One candidate at a time, the Debye temperature of 9 crystals that contain selenium is calculated with PBEsol in the unnamed code until one lies within 3.0 K of 327.8 K.

Each candidate's volume per atom, known from earlier calculations, appears in the following table.

| candidate | volume per atom (Å³) |
|---|---|
| Ba2AlOsSe6 (Fm-3m) | 24.502 |
| Al3AgAs2Se2 (P-4m2) | 23.496 |
| ZnCdHgSe3 (Imm2) | 26.304 |
| PtSn3SeS7 (R3m) | 23.014 |
| LiAlCd2Se4 (I-42m) | 25.420 |
| Pb6Te2Se3S (P3m1) | 29.517 |
| ThSeO (P4/nmm) | 18.603 |
| Zn2Cd2SeS3 (P3m1) | 22.650 |
| Zn2Cd2SeS3 (R3m) | 22.689 |

Among crystals that contain selenium, a larger volume per atom has mostly gone with a lower Debye temperature in earlier results. The choice of candidates follows this trend.

A first calculation, for LiAlCd2Se4, yields a Debye temperature of 210.7 K. The value lies below the target, so the search turns to a smaller volume per atom and takes ThSeO, at 18.603 Å³. This gives 328.2 K. Here the search stops, since this crystal meets the target within the tolerance.